A crystal with the wanted band gap, picked from crystals that contain calcium

Task: among 10 crystals that contain calcium, find one with a band gap of 1.92 eV to within 0.40 eV. Candidates are calculated one after another with HSE06 in PySCF 2.15.1. The crystal structures were relaxed beforehand with PBEsol.

We already have the mean atomic mass for all candidates, listed here:

<table>
<tr><th>candidate</th><th>structure</th><th>mean atomic mass (u)</th></tr>
<tr><td>RbCaAs</td><td>P4/nmm</td><td>66.8</td></tr>
<tr><td>Ca4TeS3</td><td>Pm-3m</td><td>48.0</td></tr>
<tr><td>RbCaSb</td><td>P4/nmm</td><td>82.4</td></tr>
<tr><td>CaSnTe2</td><td>P4/mmm</td><td>103.5</td></tr>
<tr><td>CaLiF3</td><td>cubic perovskite</td><td>20.8</td></tr>
<tr><td>CaF2</td><td>fluorite</td><td>26.0</td></tr>
<tr><td>CaO</td><td>rock salt</td><td>28.0</td></tr>
<tr><td>CaGe2</td><td>CdI2 type</td><td>61.8</td></tr>
<tr><td>Ca2TeSe</td><td>P4/mmm</td><td>71.7</td></tr>
<tr><td>CaSe</td><td>rock salt</td><td>59.5</td></tr>
</table>

The choice is guided by earlier results for crystals that contain calcium, where a higher mean atomic mass mostly came with a smaller band gap. We started with CaF2. Its band gap comes out at 9.40 eV. Since the value exceeds the target, the next candidate is RbCaSb, whose mean atomic mass is higher at 82.4 u. Its result is 2.26 eV. This is the crystal we were looking for, found after two runs.